Candidates: 14 films that contain tantalum. Target: a surface energy of 1.3 J/m², within 0.1 J/m². Method PBEsol, code unnamed, one candidate per run. The table lists the mean nearest-neighbour distance of every candidate, taken from earlier calculations.

| candidate | crystal structure | film | mean nearest-neighbour distance (Å) |
|---|---|---|---|
| SrTa2O6(11-20) | P-31m | 10.6 Å | 1.9727 |
| Ta4WMo5(110) | P4/mmm | 6.8 Å | 2.7023 |
| TaBO4(100) | I4_1/amd | 9.3 Å | 1.5587 |
| TaNb(010) | Cmmm | 13.9 Å | 2.7823 |
| HfTaNbC3(11-20) | P3m1 | 6.4 Å | 2.1125 |
| Mg2TaN3(010) | C2/m | 9.2 Å | 2.0466 |
| TiTa2Nb2N5(100) | C2/m | 6.9 Å | 2.0644 |
| TaNbC2(11-20) | P-6m2 | 9.3 Å | 2.0815 |
| TaW(100) | Cmmm | 11.2 Å | 2.6963 |
| TaWMoP3(010) | Amm2 | 8.1 Å | 2.4270 |
| HfTa2C3(001) | I4/mmm | 13.5 Å | 2.1861 |
| Ta2Mo2CN(100) | I-4m2 | 4.3 Å | 2.0965 |
| Ta6Al7(10-11) | R-3m | 4.4 Å | 2.5813 |
| TaNb4Mo5(110) | P4/mmm | 4.5 Å | 2.6202 |

Earlier results for films that contain tantalum show that those with a larger mean nearest-neighbour distance mostly have a higher surface energy. This guides the choice.

First calculated: Mg2TaN3(010), at 3.1 J/m².

Since the value is above the target, a candidate with a smaller mean nearest-neighbour distance follows: TaBO4(100), at 1.5587 Å. Result: 1.3 J/m².

This crystal meets the criterion, so no further candidates are checked.